Tuning the density of Ga4InAs5 (I-4m2) by biaxial strain in the (110) plane

Ga4InAs5 (I-4m2), density. Want 5.29 g/cm³, within 0.01 g/cm³. Will scan biaxial strain in the (110) plane. SevenNet-l3i5 calculations in SevenNet 0.13.0. The available settings are -3, -2, -1 and 0 %. Nothing in between can be run.

First run at 0 %: 5.12 g/cm³. -1 % is next, because stretching a crystal usually lowers its density and the value so far is too low. It gives 5.17 g/cm³. From a straight line through the last two results: about -3.4 %. Nearest setting, -3 %, gives 5.29 g/cm³. This meets the target of 5.29 g/cm³. Done after three runs.